## A crystal with the wanted electron affinity, picked from films that contain sulfur

Looking for an electron affinity of 4.862 eV within 0.090 eV among 12 films that contain sulfur, calculating one candidate at a time with r2SCAN in VASP 6.6.1. All geometries had been relaxed with PBE before this step.

Each candidate's band gap is known from previous calculations and listed below.

```
candidate,crystal structure,film,band gap (eV)
GaCuSeS(010),Cc,7.8 Å,1.429
PbS(10-10),P6_3mc,7.1 Å,1.222
Mg3Zn3Se5S(010),Cm,18.5 Å,2.503
Si2SO3(0001),–,"7 Å, S at the surface",3.298
Na2S(010),Pnma,10.8 Å,2.377
CrAgS2(11-20),R3m,7.1 Å,0.499
Ca2Zn2SeS3(11-20),P3m1,4.2 Å,3.159
Sn2SeS(100),Pmn2_1,8.2 Å,1.175
HfPtSe2S2(110),Imm2,15.8 Å,0.400
LiCrSeS(11-20),R3m,7.2 Å,0.376
La2Se2S(11-20),P-6m2,4.6 Å,1.473
PtSiS(001),P2_13,11.7 Å,0.729
```

The choice is guided by earlier results for films that contain sulfur, where a larger band gap mostly came with a smaller electron affinity.

1. First candidate: Si2SO3(0001), with an electron affinity of 4.153 eV.
2. That falls short. Trying a smaller band gap with Mg3Zn3Se5S(010) (2.503 eV) gives 3.803 eV.
3. Not what the rule of thumb predicted: Mg3Zn3Se5S(010) is further off. Band gap isn't everything here. On to the next. Since the value is too low, La2Se2S(11-20) is tried next for its smaller band gap of 1.473 eV. It gives 3.324 eV.
4. The result for La2Se2S(11-20) goes against the guide, so there is more at play than band gap. We keep going. Since the result is too low, a smaller band gap is required. The candidate HfPtSe2S2(110) (0.400 eV) gives 5.435 eV.
5. Drawing a straight line through the two latest points suggests a band gap near 0.691 eV. So next is PtSiS(001) (0.729 eV): 4.941 eV.

This is the crystal we were looking for, found after five runs.